**Finding the biaxial strain in its plane that gives MoS2 (single layer) the maximum zone-centre phonon frequency without LO shift we want**

Our goal here is a maximum zone-centre phonon frequency without LO shift of 504.6 cm⁻¹ for MoS2 (single layer), within 0.4 cm⁻¹. We vary the biaxial strain in its plane and calculate each setting with REBO in LAMMPS 22 Jul 2025. The runs are limited to -2.4, -1.2, 0, +1.2 and +2.4 %, and nothing in between.

Our first try is at 0 %, and it comes out at 502.6 cm⁻¹. That is too low, and one run doesn't tell us which way to go, so we try −2.4 % next, which gives 505.7 cm⁻¹.

A straight line through our last two results says about −1.5 %. We pick −1.2 %, the setting nearest to it, and get 504.8 cm⁻¹. That is within the tolerance, so we stop here after three runs.